We searched for the biaxial strain in the (001) plane that gave HfTiCN (P4/mmm) a Fermi velocity of 6.917 ×10⁵ m/s, within 0.020 ×10⁵ m/s. The calculations used PBE in CP2K 2026.2. We could run the calculations at -2, -1, 0, +1 and +2 % and at no other settings.

A first run at 0 % came out at 6.798 ×10⁵ m/s. This was too low. With one run only, the direction was unknown. A run at -1 % gave 6.924 ×10⁵ m/s. This lay within the tolerance of the target, so we stopped. Interpolating between the runs, exactly 6.917 ×10⁵ m/s would have been reached at about -0.94 %.